This section determines the share of Ni replaced by Cu at which NiB (Cmcm) attains a lattice parameter a of 2.9633 Å, with a tolerance of 0.0040 Å. All runs use PBE in the unnamed code. The available runs are limited to 0, 8.33, 12.5 and 25 %.

The first run, at 0 %, gives 2.9479 Å.

With the first run at the edge of the range and its value too low, one side of the range is closed. The next run is at 8.33 %. Its value is 2.9653 Å. This meets the target of 2.9633 Å within the tolerance. The search stops after two runs.